Calculations with AM05 in SIESTA 5.4.2 are made for one candidate at a time to find which of 14 crystals of space group Cm has an effective electron mass of 0.12 mₑ to within 0.03 mₑ.

The candidates and their band gaps, as obtained in earlier calculations, are listed here.

| candidate | band gap (eV) |
|---|---|
| Mg4IBr7 | 2.84 |
| Cd3TeSeS | 0.59 |
| MgCd2HgSe4 | 0.70 |
| Mg2SiSnO6 | 2.00 |
| Sr4IBr7 | 4.35 |
| Al2GaInO6 | 2.36 |
| Ca4IBr7 | 3.97 |
| Al6GaAs6N | 0.61 |
| ScAlGaIn3N6 | 1.01 |
| HfSi2GeO8 | 2.93 |
| Al2In3BN6 | 1.10 |
| Sc2AlInN4 | 1.22 |
| Ti4SN4O | 1.78 |
| Al3Ga3Sb2As4 | 0.67 |

The choice of candidates follows a trend seen earlier for crystals of space group Cm. Where the band gap is larger, the effective electron mass is mostly larger as well.

Run 1: Al2GaInO6, 0.28 mₑ.

This is too high, so a crystal with a smaller band gap is next: Ti4SN4O, with 1.78 eV. It gives 1.02 mₑ.

The value for Ti4SN4O went the wrong way, which shows that band gap is not all that counts. The search proceeds. Since the result is above target, Al6GaAs6N is chosen for its smaller band gap of 0.61 eV. It gives 0.11 mₑ.

The search ends here with this crystal. Total: three runs.